Our aim is a volume per atom of 19.565 Å³ for Cu2ZnSnS4 (I-4), within 0.020 Å³, by choosing the biaxial strain in the (001) plane. We find the right setting through PBEsol calculations done with the unnamed code. Only the following settings can be computed: 0, +1.2, +2.4 and +3.6 %.

The first run, at 0 %, gives 19.407 Å³. We know that stretching a crystal usually gives it more volume. With the current value too low, this points to +2.4 % as the next setting, and the run there gives 19.722 Å³. Fitting a straight line to the last two points, we expect the target at roughly +1.2 %. The closest available choice, +1.2 %, yields 19.570 Å³. With this, the target of 19.565 Å³ is met within the tolerance, and we stop.

To close, the runs are set out below in the sequence in which they were done.

```
strain (%),volume per atom (Å³)
0,19.407
2.4,19.722
1.2,19.570
```